I looked for the pressure that brings the lattice parameter c of Cu3SbS4 (I-42m) to 10.67 Å, within 0.03 Å, using r2SCAN in the unnamed code and trying one setting after another. Runs are possible only at 0, 4, 8 and 12 GPa, so that is the set of settings to choose from.

To begin with I tried 0 GPa, which gave 10.74 Å. Since the value was too high and pressure usually shortens the lattice parameters, the sensible next step was 4 GPa. It gave 10.58 Å. No setting reached the target in the end. 0 GPa and 4 GPa are neighbours among the available settings, and 10.67 Å lies between their results, yet neither result falls within the tolerance. The closer of the two is 0 GPa, with 10.74 Å, and a straight line between them reaches the target at about 1.8 GPa.